Tuning the uniaxial stress of TiPd3 (Cu3Au type) by strain along [001] under uniaxial stress

This search varies the strain along [001] under uniaxial stress for TiPd3 (Cu3Au type). The target is a uniaxial stress of -1.1 GPa, give or take 0.1 GPa. The calculations use MEAM in LAMMPS. Calculations can be done for -1.6, -0.8, +0.8 and +1.6 % and for no other setting.

A run at -0.8 % comes first. It gives -0.6 GPa. So far the result is too high. Since more stretching needs more tensile stress, the next run uses -1.6 %. The result is -1.1 GPa. This result meets the target. The search stops after two runs.